For SiGe (wurtzite), the strain along [11-20] under uniaxial stress is varied until the density is 3.91 g/cm³ within 0.01 g/cm³. Each run is a PW91 calculation in GPAW 26.7.0. We can run at -4.5, -3, -1.5 and 0 %, nothing in between.

Run one is at -3 % and gives 3.87 g/cm³.

Current result too low, and stretching a crystal usually lowers its density, so the search moves to -4.5 %. Result: 3.91 g/cm³.

Close enough to 3.91 g/cm³, and the search stops here.